The aim is to identify, among 13 crystals that contain chlorine, a crystal whose band gap is 4.2 eV within 0.1 eV. Candidates are calculated sequentially with optB88-vdW, using CP2K 2026.2.

For each candidate, the formation energy from earlier calculations is given in the following table.

```
candidate,structure,formation energy (eV/atom)
ZrCl4,P2/c,-2.1159
KNbCl6,I-4m2,-1.7530
KNbCl6,F-43m,-1.7532
AuBiCl4,C2/m,-0.7546
NbSbCl8,Cmmm,-1.1649
Hf2Ti2Br3N4Cl,Pm,-1.9214
CsNaYTlCl6,F-43m,-2.2115
CdHgAsCl,P3m1,-0.3388
LiAgTcCl6,R3,-1.0854
Cs2SnCl6,Fm-3m,-1.7850
Cs2PdBr3Cl,Amm2,-1.5327
Cs4As3Cl3,Cm,-1.2479
InAgAsCl,I2_12_12_1,-0.3320
```

Within crystals that contain chlorine, earlier results associate a higher formation energy mostly with a smaller band gap, which guides the choice. The search begins with Cs4As3Cl3, which gives 0.4 eV. With the value too low, the next choice is CsNaYTlCl6, whose formation energy of -2.2115 eV/atom is lower. The calculation gives 4.2 eV. This lies within the tolerance, which identifies this crystal as the one sought.